Among 10 crystals that contain magnesium, the aim was to find one with a minimum direct gap of 2.653 eV within 0.200 eV. The minimum direct gap was calculated for one candidate at a time with r2SCAN+D3(BJ) in VASP 6.6.1. The geometries used here were taken from earlier relaxations with r2SCAN. The table below lists the mean atomic mass, known in advance for each candidate.

```
candidate   structure  mean atomic mass (u)
MgAlInO4         Imma                  32.9
MgZn2S3         P-3m1                  41.9
Mg6TeSe3S2       P3m1                  47.9
MgZn2Se3        P-3m1                  65.3
MgGeN2            R3m                  31.2
Mg2GeSnO6          Cc                  33.6
MgZn2O3         P-3m1                  33.8
MgBe3O4         I-42m                  14.4
MgF2           rutile                  20.8
MgHgSe2           R3m                  95.7
```

Earlier results for crystals that contain magnesium had shown a tendency for those with a higher mean atomic mass to have a smaller minimum direct gap, and the search made use of this. For MgHgSe2, the first crystal calculated, the result was 0.635 eV. The next candidate, MgZn2Se3, was chosen for its lower mean atomic mass of 65.3 u, because the previous value was too low. It gave 0.900 eV. As the last result was too low, the search moved to a lower mean atomic mass and took Mg6TeSe3S2 (47.9 u), giving 1.976 eV. From the last two results, a straight line indicated a mean atomic mass of about 37.0 u. Of the crystals not yet calculated, MgZn2O3 (33.8 u) was closest and gave 2.586 eV. This crystal was therefore the one sought, and the search ended.